## Reaching a chosen volume per atom in CaLiGa (P-6m2) by adjusting biaxial strain in the (0001) plane

Calculations with PET-OMat-S in UPET are used to determine the biaxial strain in the (0001) plane at which the volume per atom of CaLiGa (P-6m2) comes to 23.36 Å³, within a tolerance of 0.02 Å³. Runs can be made at -2.4, -1.6, -0.8 and 0 %, but not at values in between or beyond these.

A first calculation at 0 % returns 23.55 Å³. The result up to this point is too high. It is known that stretching a crystal usually gives it more volume, so the setting has to be shifted accordingly, and with −1.6 % the calculation gives 23.21 Å³.

From the last two points, a straight line hits the target at about −0.89 %. Running at −0.8 %, as close as the settings allow, yields 23.36 Å³. With this result inside the tolerance, the search stops, having taken three runs in total.